### Finding the biaxial strain in its plane that gives MoTe2 (single layer) the wanted electron affinity

The question for MoTe2 (single layer) is at which biaxial strain in its plane its electron affinity reaches 4.046 eV, within 0.030 eV. I am answering it with LDA calculations in GPAW. For this question I am limited to the settings 0, +1, +2 and +4 %, and I cannot place runs between them.

At 0 % I get 3.902 eV. First run: extreme setting, value too low. Remaining settings lie on one side. Run at +1 % gives 4.034 eV. Since this is within the tolerance, no further runs were needed.